Here is our question. Which of 16 crystals that contain indium has a Young's modulus of 251.1 GPa, within 6.0 GPa? We calculate the Young's modulus for one candidate at a time, using PET-OMAD-S in UPET.

Here is a table of the volume per atom for all candidates. The values come from earlier calculations.

\begin{tabular}{lrr}
\hline
candidate & structure & volume per atom (Å³) \\
\hline
GaInSe2 & R-3m & 22.51 \\
Ga2In3Sb4P & R3m & 30.18 \\
GaIn4As4N & I-4m2 & 24.12 \\
In3BP4 & P-43m & 21.16 \\
AlGaIn4P6 & P1 & 23.58 \\
In4B2As5P & P1 & 22.03 \\
In2CdSnAs3P & P1 & 27.39 \\
Al2Ga2In4Sb3As5 & Pm & 27.77 \\
MgIn4CdSe8 & F-43m & 26.00 \\
GaIn2Sb3 & I-4m2 & 32.51 \\
Al2GaIn3N6 & P3m1 & 13.10 \\
In2BAsP2 & Imm2 & 20.75 \\
Al5Ga2InN8 & Cm & 11.27 \\
Ga3InN4 & P-43m & 12.35 \\
In5AsP2N2 & Cm & 21.37 \\
InAlN2 & Pmc2\_1 & 12.78 \\
\hline
\end{tabular}

Earlier work on crystals that contain indium gives us a hint. If the volume per atom is larger, the Young's modulus is mostly lower. We follow this hint when choosing. The first candidate is In4B2As5P. Its Young's modulus comes out as 93.9 GPa. The result is below what we want. We turn to Ga3InN4, which has a smaller volume per atom of 12.35 Å³. Its calculation gives 212.4 GPa. The value lies below the target. The next candidate should have a smaller volume per atom. Al5Ga2InN8 has 11.27 Å³, and it gives 250.4 GPa. So this crystal matches the target of 251.1 GPa. We can stop the search now.